### Finding the shear strain between [010] and [001] at which Al11Ga (Amm2) has the desired mean nearest-neighbour distance

The aim is to find the shear strain between [010] and [001] at which the mean nearest-neighbour distance of Al11Ga (Amm2) comes to 2.7918 Å, within 0.0020 Å. Calculations with PET-MAD-S 1.6 in UPET 0.3.1 are used for this. Runs may be made at 0, +1.12, +2.25 and +3.38 %. No other settings are possible.

The first run, at +1.12 %, gives 2.8045 Å.

As the value is above the target and one run cannot show the direction, the next run is at +2.25 %. The result is 2.7915 Å. Since this is within the tolerance, the search is closed, having taken two runs in total.